Among 11 crystals that contain antimony, I looked for one with a volume per atom of 21.412 Å³ within 0.600 Å³, calculating the volume per atom with MACE-MPA-0 in MACE for one candidate at a time. For all candidates the mean atomic mass is available beforehand. I list it in the following table.

```
candidate	structure	mean atomic mass (u)
Na2BiSbO4	C2	55
PdSbSe	P2_13	102
Al6Sb5As	P-62m	70
B3SbP2	Imm2	36
MnCu3Sb2	P4mm	82
Ba4BiSb	Cmcm	147
NbCdSb2	P3m1	112
Li2BiSbS4	P4/mmm	59
GaIn2SbN4	P3m1	60
Sb3As	R-3m	110
Ga4BSb2As3	R3m	76
```

Within crystals that contain antimony, earlier calculations show that the volume per atom mostly rises together with the mean atomic mass, such that a higher mean atomic mass means a larger volume per atom. The search followed this trend. The search opened with B3SbP2, which yielded 13.775 Å³. The result lies below the target, which calls for a higher mean atomic mass. I took GaIn2SbN4, at 60 u, and its calculation gave 15.913 Å³. A straight line through the last two results puts the target at a mean atomic mass of about 122 u. Of the remaining candidates, NbCdSb2 comes closest, at 112 u, and it gave 28.823 Å³. Drawing a straight line through the two most recent points, I expect the target at a mean atomic mass of roughly 82 u. I therefore calculated MnCu3Sb2, whose mean atomic mass of 82 u is the closest left, and obtained 17.001 Å³. A linear estimate from the last two results places the target near a mean atomic mass of 93 u. The nearest remaining candidate is PdSbSe, with 102 u, which gave 21.788 Å³. With this result inside the tolerance, I identified this crystal as the one sought.